**Determination of the pressure that gives Sr2ZrHfO6 (Amm2) a prescribed lattice parameter b**

The question considered here is at which pressure the lattice parameter b of Sr2ZrHfO6 (Amm2) reaches 5.79 Å, to within 0.01 Å. It is answered by calculations with PET-OMat-S in UPET 0.3.1. The available settings are restricted to 0, 4, 8 and 12 GPa, and no intermediate values can be computed.

A first calculation at 0 GPa yields 5.87 Å. The next run uses 4 GPa and gives 5.83 Å. This setting was chosen because the value so far was too high, and pressure usually shortens the lattice parameters. According to a straight line through the last two points, the target lies at about 8.0 GPa. Of the available settings, 8 GPa is nearest. It yields 5.79 Å. This result agrees with the target of 5.79 Å within the tolerance, and the search ends after three runs.